**Locating the biaxial strain in the (001) plane at which Cs2PbO3 (Cmcm) attains a required mean nearest-neighbour distance**

This section describes a search for the biaxial strain in the (001) plane at which the calculated mean nearest-neighbour distance of Cs2PbO3 (Cmcm) equals 2.4230 Å within 0.0020 Å. All runs used MACE-MPA-0+D3(BJ) as implemented in MACE. Runs are available at 0, +1, +2 and +3 % and at no other settings.

Starting at +3 %, we obtain 2.4551 Å. The current value is too high. As stretching a crystal usually moves its atoms apart, the appropriate next setting is +2 %, and this yields 2.4386 Å. A straight line through the last two runs reaches the target at about +1.1 %. The nearest available setting is +1 %, which gives 2.4226 Å. With the target of 2.4230 Å now matched within the tolerance, the search ends after three runs.